**Control of density in TaNbCo4 (P-3m1) by biaxial strain in the (0001) plane**

At what biaxial strain in the (0001) plane does the density of TaNbCo4 (P-3m1) reach 11.414 g/cm³, within 0.030 g/cm³? Calculations with PBE in VASP are used to answer this. Calculations are available only at -2, -1, 0, +1 and +2 %.

We start at 0 %, which gives 11.126 g/cm³.

It is known that stretching a crystal usually lowers its density. With the value so far too low, the search moves to −2 %, which yields 11.404 g/cm³.

With this result inside the tolerance, the search is complete after two runs.